Which of 11 crystals of four elements reaches a band gap of 4.67 eV, within 0.20 eV? Candidates are calculated one after another with HSE06 in VASP. Before the calculations, each structure was relaxed with r2SCAN. Each candidate's mean atomic mass is known in advance:

| candidate | structure | mean atomic mass (u) |
|---|---|---|
| Sr2TiPbO6 | P4/mmm | 53 |
| YSc2GaN4 | R-3m | 38 |
| Al3Ga2As4P | Imm2 | 55 |
| KMgScH6 | P-6m2 | 13 |
| La2BeSb2S | P-6m2 | 94 |
| Cu2HgSiS4 | Pmn2_1 | 61 |
| Cu2HgSbS4 | I-42m | 72 |
| Zr2HfSiO8 | C222 | 43 |
| Si2GeSnO8 | Cmmm | 31 |
| Sc6GaInN8 | C2 | 35 |
| Cu4GeSnTe6 | Cm | 101 |

Earlier results for crystals of four elements mostly pair a higher mean atomic mass with a smaller band gap. The next candidate is chosen on that basis.

Starting with Cu4GeSnTe6, the calculated band gap is 0.00 eV.

To raise the value, Si2GeSnO8 (mean atomic mass 31 u, so lower) is tried: 4.60 eV.

That meets the target within the tolerance. This crystal is the one sought, and the search ends here.